## Locating the target band gap in a screen of crystals of space group I-4 that contain nitrogen

This report tracks a search among 12 crystals of space group I-4 that contain nitrogen for a band gap of 1.77 eV within 0.20 eV, using r2SCAN in the unnamed plane-wave code, one candidate per run.

The candidates and their known mean atomic masses are listed below.

| candidate | mean atomic mass (u) |
|---|---|
| Al5AsN4 | 27 |
| Al4GaN5 | 25 |
| LiH2N | 6 |
| MgCdPb2N4 | 76 |
| GeSn5N8 | 56 |
| SiGe2SnN4 | 44 |
| Ca2SiGeN4 | 30 |
| Si5GeN8 | 23 |
| ZrSiGe2N4 | 40 |
| Al2GaInN4 | 37 |
| AlGaIn2N4 | 48 |
| Zn2GaPN4 | 36 |

For crystals of space group I-4 that contain nitrogen, earlier results link a higher mean atomic mass mostly to a smaller band gap. The next candidate is chosen accordingly.

We start with ZrSiGe2N4. Its band gap comes out as 0.00 eV.

Below target. The next candidate, Si5GeN8, has a lower mean atomic mass of 23 u and gives 4.27 eV.

Too high. We move to a higher mean atomic mass and take Zn2GaPN4 (36 u), which gives 2.87 eV.

The result is above the target, so the next candidate has a higher mean atomic mass. Al2GaInN4, at 37 u, gives 2.55 eV.

With all four runs done, the search has not reached its target of 1.77 eV. The mean atomic mass sought should fall between 37 u and 40 u, as the results and the search rule indicate, but the untried candidates all lie outside that range. The closest value, 2.55 eV, belongs to Al2GaInN4.